Which pressure gives ZnCd3Pb2Se6 (P4/mmm) a change in volume per atom of -3.059 %, to within 0.100 %? We find out by calculating with PET-OMAD-S in UPET 0.3.1. The runs are limited to 0.5, 1, 1.5 and 2 GPa, and nothing in between.

We begin with 1.5 GPa, which gives -2.364 %. That lands above the target. To see which way to go, we run a second time at 2 GPa and get -3.081 %. That falls inside the tolerance around the target, and we are done after two runs. Reading between the runs, we'd reach exactly -3.059 % at about 1.985 GPa.